### A search among crystals of space group P2_1/m for a given mean nearest-neighbour distance

To identify which of 12 crystals of space group P2_1/m has a mean nearest-neighbour distance of 2.220 Å, within 0.040 Å, candidates are calculated singly with SevenNet-0+D3(BJ) in SevenNet 0.13.0.

The mean atomic mass of each candidate is already known and is listed below.

```
candidate,mean atomic mass (u)
TiS3,36
SbPO4,36
NaPH4O5,13
ZrS3,47
SrTeO3,53
BiSbSe3,114
HfTiBr2N2,69
K4SiSnO6,33
HfS3,69
SbAsO4,43
Sn2SeS3,69
BiSbS3,85
```

Earlier results for crystals of space group P2_1/m show that a higher mean atomic mass mostly comes with a larger mean nearest-neighbour distance. This trend guides the choice of candidates.

For SrTeO3, the first candidate, the mean nearest-neighbour distance comes out as 2.039 Å. This is below the target, so the next candidate has a higher mean atomic mass: HfTiBr2N2, with a mean atomic mass of 69 u. It gives 2.235 Å. The search ends here, since this crystal meets the target within the tolerance.